The aim is to find the biaxial strain in the (001) plane at which the density of ScN (rock salt) comes to 4.41 g/cm³, within 0.01 g/cm³. Calculations with PBE in Quantum ESPRESSO are used for this. Runs can be carried out at the following settings only: -2.25, -1.5, -0.75 and 0 %.

A first run is made at 0 %. It gives 4.27 g/cm³.
As stretching a crystal usually lowers its density, and the present result is too low, the setting −1.5 % lies on the appropriate side. Its run gives 4.36 g/cm³.
By a linear estimate from the last two runs, the target lies near −2.33 %. The closest available setting, −2.25 %, gives 4.41 g/cm³.
The result lies within the tolerance of the target value, so the search is complete after three runs.